**Search over share of In replaced by Ga for a target lattice parameter b in AlIn2As2P (Imm2)**

The target is a lattice parameter b of 12.36 Å for AlIn2As2P (Imm2), within 0.03 Å. To find the share of In replaced by Ga that gives it, runs with PET-MAD-S 1.6 in UPET 0.3.1 were made. Calculations can only be run at 0, 25, 50, 75 and 100 %.

The first run, at 75 %, gives 12.05 Å.

Since the value is too low and the direction is not yet known, a second run follows at 25 %, giving 12.36 Å. With this, the search is complete after two runs.